Search over thickness of a film with (101) faces for a target mean nearest-neighbour distance in NiO (P4_2/mmc)

The question for this part of the work was at what thickness of a film with (101) faces the mean nearest-neighbour distance of NiO (P4_2/mmc) comes to 1.798 Å, within 0.002 Å. We answered it with PET-OMAD-S calculations in UPET. Only the settings 4.9, 7.3, 9.7 and 12.1 Å were available for runs, and no values between them have been computed.

Our starting point was 9.7 Å, where the calculation gave 1.829 Å. Since the value was above the target and one run alone gave no indication of direction, we tried 12.1 Å next and obtained 1.834 Å. The last step went the wrong way, so we moved to the other side, to 7.3 Å, which gave 1.820 Å. The value moved toward the target but did not reach it, so we pushed on to 4.9 Å and obtained 1.798 Å. The result matches the target of 1.798 Å within the tolerance, and with four runs made the search was finished.

The runs discussed in this report are summarised below, arranged in the order in which they were performed.

```
thickness (Å)	mean nearest-neighbour distance (Å)
9.7	1.829
12.1	1.834
7.3	1.820
4.9	1.798
```